We searched among 12 crystals that contain palladium for one with a maximum atomic spin moment of 2.83 μB, within 0.10 μB, calculating the maximum atomic spin moment of one candidate at a time with PBE in Quantum ESPRESSO.

The table below lists the density of states near the Fermi level of each candidate, taken from earlier calculations.

```json
[
  {"candidate": "FePdRh2", "structure": "P4mm", "DOS within 0.2 eV of the Fermi level (states/eV per atom)": 1.412},
  {"candidate": "MnCoNiPd", "structure": "Pmm2", "DOS within 0.2 eV of the Fermi level (states/eV per atom)": 0.739},
  {"candidate": "Ni3Pd2", "structure": "C2/m", "DOS within 0.2 eV of the Fermi level (states/eV per atom)": 1.624},
  {"candidate": "Fe4Pd", "structure": "R-3m", "DOS within 0.2 eV of the Fermi level (states/eV per atom)": 0.887},
  {"candidate": "Ni3Pd2", "structure": "R-3m", "DOS within 0.2 eV of the Fermi level (states/eV per atom)": 1.681},
  {"candidate": "CoNiPdRu", "structure": "Pmmm", "DOS within 0.2 eV of the Fermi level (states/eV per atom)": 1.220},
  {"candidate": "Co2Ni2PdPt3", "structure": "Pmm2", "DOS within 0.2 eV of the Fermi level (states/eV per atom)": 1.399},
  {"candidate": "Ni2Pd", "structure": "Immm", "DOS within 0.2 eV of the Fermi level (states/eV per atom)": 1.681},
  {"candidate": "MnFe2Ni3Pd2", "structure": "Pmm2", "DOS within 0.2 eV of the Fermi level (states/eV per atom)": 0.904},
  {"candidate": "Ni7Pd", "structure": "Fm-3m", "DOS within 0.2 eV of the Fermi level (states/eV per atom)": 1.672},
  {"candidate": "Fe3Pd", "structure": "Cu3Au type", "DOS within 0.2 eV of the Fermi level (states/eV per atom)": 1.126},
  {"candidate": "Co3Ni3Pd2", "structure": "Pm", "DOS within 0.2 eV of the Fermi level (states/eV per atom)": 1.255}
]
```

For crystals that contain palladium, earlier results indicated that a higher density of states near the Fermi level mostly went with a smaller maximum atomic spin moment. We used this to choose among the candidates. The first candidate was CoNiPdRu, whose maximum atomic spin moment came out as 1.96 μB. Since the value was below the target, the search moved to a lower density of states near the Fermi level with MnFe2Ni3Pd2, at 0.904 states/eV per atom, which gave 3.61 μB. A straight line through the last two results put the target at a density of states near the Fermi level of about 1.053 states/eV per atom. Of the remaining candidates, Fe3Pd came nearest, at 1.126 states/eV per atom, and gave 2.80 μB. This crystal fell within the tolerance, so the search was complete after three runs.